Which of 10 crystals of space group P-4m2 has a lattice parameter a of 3.581 Å, to within 0.040 Å? I answer it with vdW-DF-cx in VASP, one candidate after another. Each candidate's mean atomic mass, already known beforehand, is in the table below.

| candidate | mean atomic mass (u) |
|---|---|
| CrFe2Co2Ni7 | 57.70 |
| HgPbSe2 | 141.43 |
| Fe2Co3Ni3 | 58.07 |
| Cd2PbP2 | 98.79 |
| HfSnO4 | 60.20 |
| Hg2PbP2 | 134.07 |
| Sn2PbP2 | 101.31 |
| Ge3C | 57.48 |
| HgPbTe2 | 165.75 |
| HgPbS2 | 117.98 |

I let earlier results for crystals of space group P-4m2 guide the choice. In those, the lattice parameter a is mostly larger where the mean atomic mass is higher.

1. For Cd2PbP2, the first candidate, the lattice parameter a comes out at 3.821 Å.
2. The value is too high. Next is HfSnO4, with a lower mean atomic mass of 60.20 u, and it gives 3.566 Å.

HfSnO4 comes out at 3.566 Å, close enough to 3.581 Å, after two runs.